**AlGaAsN (Pmm2): setting the mean nearest-neighbour distance by means of the biaxial strain in the (001) plane**

The question is at which biaxial strain in the (001) plane the mean nearest-neighbour distance of AlGaAsN (Pmm2) reaches 2.127 Å, within 0.001 Å. Calculations with PBE in CP2K provide the answer. Calculations are available only at 0, +0.75, +1.5 and +2.25 %, so the search is confined to these settings.

The first calculation, at 0 %, gives 2.122 Å. Because stretching a crystal usually moves its atoms apart, a result that is too low points to the side of the range where +0.75 % lies, and the run at that setting gave 2.127 Å. That result falls within the tolerance, which brought the search to an end.